Which of 11 crystals that contain lead has a minimum direct gap of 0.8 eV, within a tolerance of 0.1 eV? To answer this, the minimum direct gap is computed for each candidate in turn with PBEsol in VASP 6.6.1. The volumes per atom of the candidates are known from previous calculations and are given below.

\begin{tabular}{lrr}
\hline
candidate & structure & volume per atom (Å³) \\
\hline
BaZr2PbS6 & P4/mmm & 24.40 \\
Pb6Te2SeS3 & P3m1 & 35.48 \\
TaPb2BiO6 & C2/m & 14.87 \\
HgPb3Te4 & R3m & 41.91 \\
CsPbCl3 & I4/mcm & 34.37 \\
Mg3Pb5O8 & Imm2 & 18.75 \\
Ta2PbBi2O9 & I4/mmm & 13.44 \\
Cd3PbSe2S2 & Cm & 28.52 \\
ZrTiPb2O6 & Fm-3m & 13.07 \\
Hf2SnPbO6 & Amm2 & 13.77 \\
Ba2ZrPbO6 & Fm-3m & 15.17 \\
\hline
\end{tabular}

Among crystals that contain lead, previous calculations indicate that a larger volume per atom generally accompanies a smaller minimum direct gap. The search is directed accordingly. The initial candidate, HgPb3Te4, gives a value of 0.6 eV. The value lies below the target. The next candidate is therefore Pb6Te2SeS3, with a smaller volume per atom of 35.48 Å³, and its calculation yields 0.8 eV. This crystal thus satisfies the condition of the search, which ends here.